# The share of Si replaced by Ge that gives PtSi (Pnma) a chosen volume per atom

This entry finds the share of Si replaced by Ge at which the volume per atom of PtSi (Pnma) reaches 16.5 Å³, within 0.1 Å³. Calculations with PBE in VASP 6.6.1 supply each value. Only the settings 0, 25, 50, 75 and 100 % are available for this search.

The initial setting is 50 %, and the result is 16.2 Å³. The result lies below the target. A second run at 0 % shows the direction and gives 15.4 Å³. A straight line through the last two runs reaches the target at about 69 %. The nearest available setting is 75 %, and it gives 16.5 Å³. This meets the target of 16.5 Å³ within the tolerance, so no further run follows.